Aim: find the pressure at which Al (fcc) has a Young's modulus of 108.23 GPa, within 2.00 GPa. The runs use PET-OMAD-S in UPET. For reference, the available settings are 0, 2.5, 5 and 10 GPa, and no others.

A first calculation at 0 GPa comes out at 96.99 GPa. As the opening run used the end-most setting and the result was too low, the search can only go one way from here. 5 GPa gave 120.35 GPa. On a straight line through the last two results, the target would lie at about 2.4 GPa. The nearest setting to hand is 2.5 GPa. It gives 106.89 GPa. Inside the tolerance, so no further runs are needed. Three runs in all.

Summary of the runs, in chronological order:

```
pressure (GPa)  Young's modulus (GPa)
0                               96.99
5                              120.35
2.5                            106.89
```